Searching crystals that contain molybdenum for a chosen formation energy

Our target is a formation energy of -2.18 eV/atom, with a tolerance of 0.08 eV/atom, somewhere among 12 crystals that contain molybdenum. We calculate the candidates one by one with LDA in SIESTA 5.4.2. The following table gives the mean nearest-neighbour distance for each candidate, as obtained in earlier calculations.

| candidate | structure | mean nearest-neighbour distance (Å) |
|---|---|---|
| VWMo2SeO7 | Cm | 2.02 |
| MoO3 | P4/nmm | 1.81 |
| TiMoTe2Se2 | Pm | 2.59 |
| NbMoSn2Se3S5 | Cm | 2.48 |
| WMoS4 | Cm | 2.39 |
| VMoTeSe3 | P3m1 | 2.54 |
| Mo2AlC | P-6m2 | 2.30 |
| TaAlMoC | P6_3mc | 2.27 |
| Nb2WMoS8 | Cm | 2.41 |
| WMoO5 | Amm2 | 1.89 |
| Ta2Nb2VMoN6 | P-6 | 2.04 |
| MoSiGe | I4mm | 2.61 |

To choose the next candidate, the workflow relies on earlier results for crystals that contain molybdenum: in these, a larger mean nearest-neighbour distance mostly comes with a higher formation energy. We start with MoSiGe, which gives -0.36 eV/atom. Too high, so we choose a smaller mean nearest-neighbour distance. The next candidate is VWMo2SeO7 (2.02 Å), which gives -2.14 eV/atom. That settles it after two runs: this crystal is the one we were looking for.